**Searching crystals that contain oxygen for a target band gap**

Using mBJ in VASP, we look through 14 crystals that contain oxygen one by one for a band gap of 0.9 eV, within 0.2 eV. For the structures, we used geometries relaxed with PBEsol. The following table lists the candidates together with their mean atomic mass, known beforehand.

```
candidate   structure  mean atomic mass (u)
LiNbO3            R3c                    30
LiAu7O4          C2/m                   121
YAgO2        P6_3/mmc                    57
ScAlCu2O4        P2/m                    33
MgTeO4           Cmcm                    36
Mg3ZnS2O2        Cmmm                    29
ZrSi2GeO8          Pm                    29
ScNbO4           Cmmm                    34
YIn2BiO6        P-3m1                    62
CdSnO3            R32                    56
Mg3ZnSi2O8      P-3m1                    23
Al2SiO5           P-1                    20
ScInSeO2         P2/m                    54
MgGeO2           R-3m                    32
```

Earlier results for crystals that contain oxygen show that those with a higher mean atomic mass mostly have a smaller band gap, which guides the choice.

Starting with Al2SiO5, the result is 7.5 eV. The result is too high. Choosing a higher mean atomic mass, we take LiAu7O4, whose mean atomic mass is 121 u, and get 0.8 eV. With 0.8 eV, LiAu7O4 meets the target of 0.9 eV, after two runs in total.